At which biaxial strain in the (100) plane does the density of Al3InP4 (Amm2) reach 2.92 g/cm³, within 0.01 g/cm³? We answer this with MACE-MPA-0 calculations in MACE 0.3.16. Only the settings -2, -1, 0, +1 and +2 % are available, so the search is limited to these values.

The search opens with a run at 0 %, which gives 3.00 g/cm³. The value so far is too high. Since stretching a crystal usually lowers its density, we move to +1 %, which gives 2.96 g/cm³. A linear estimate based on the last two runs gives +2.0 %. Next is +2 %, the closest available setting, with a result of 2.92 g/cm³. The value lies within the tolerance of the target, so no further runs are needed.